# Tuning the band gap of ZnSe (wurtzite) by thickness of a film with (10-10) faces

The aim here is to find the thickness of a film with (10-10) faces at which the band gap of ZnSe (wurtzite) reaches 1.534 eV, within 0.040 eV. The calculations use LDA in GPAW. The calculations start from structures that had already been relaxed with r2SCAN. Only the settings 3.5, 7, 10.5 and 14 Å were available for the calculations.

The first run, at 3.5 Å, gives 2.177 eV. Our first run used the outermost setting there is, and the value it gave is too high. That leaves just one side to explore, so we move on to 7 Å, which yields 1.743 eV.

The step helped but fell short, so we push on to 10.5 Å. The result is 1.559 eV. That is close enough to the target of 1.534 eV, and the search stops after three runs.